**Target formation energy among crystals that contain manganese**

The question here is which of the 14 crystals that contain manganese comes to a formation energy of -3.27 eV/atom, to within 0.08 eV/atom. Calculations are done one candidate at a time, with PBE in GPAW. Earlier calculations give the following values of mean nearest-neighbour distance for the candidates:

| candidate | structure | mean nearest-neighbour distance (Å) |
|---|---|---|
| MnWAs | P4/nmm | 2.4848 |
| Mn2In8NiCu | P422 | 2.7659 |
| Sr2MnFeO6 | Fm-3m | 2.0939 |
| NaMn2InSe4 | I-42m | 2.5799 |
| MnGaPtOs | F-43m | 2.6512 |
| Mn2InCuTe4 | I-42m | 2.6599 |
| HfMnFe4O8 | F-43m | 2.0135 |
| MnFeNi3Pt3 | P4mm | 2.5832 |
| HfMnF6 | Fm-3m | 2.0354 |
| Mn2ZnPt | P4mm | 2.6410 |
| MnNi2Ge | Heusler | 2.5142 |
| Mn5Co3Pt2 | P4/mmm | 2.5462 |
| MnZnO2 | I4_1/amd | 2.1747 |
| Mn2ZnS4 | spinel | 2.3299 |

For crystals that contain manganese, earlier results link a larger mean nearest-neighbour distance to a higher formation energy in most cases, so candidates were chosen with this in mind. The search begins with Mn2ZnS4, whose formation energy comes out at -0.61 eV/atom. Too high. Moving to a smaller mean nearest-neighbour distance, the search takes HfMnF6, at 2.0354 Å, which returns -3.23 eV/atom. This crystal meets the target within the tolerance, and the search finished after two runs.